# Finding the share of O replaced by Se that sets the Debye temperature of BaO (rock salt)

Here the share of O replaced by Se is varied until the Debye temperature of BaO (rock salt) lies within 4 K of 251 K. Every run uses PBEsol and the program Quantum ESPRESSO. It should be borne in mind that the computations are limited to 0, 25, 50, 75 and 100 %.

A first calculation at 75 % yields 229 K. We are below the target, but with only one point we cannot say which way to move. A run at 50 % gives 248 K. That result is close enough to the target of 251 K, and the search ends after two runs.